Which biaxial strain in the (001) plane gives CuF2 (P4_2/mnm) a strain normal to the plane of 1.40 %? We accept results within 0.30 %. The calculations use MACE 0.3.16 with MACE-MPA-0. We can only run the calculation at -2.4, -1.2, +1.2 and +2.4 %. No other settings are available.

We begin with -2.4 % and obtain 2.80 %. So far the result is too high. Because a crystal that is stretched in a plane usually gets thinner across it, the next setting is -1.2 %. It gives 1.35 %. The value matches 1.40 % within the tolerance, and no further run is needed.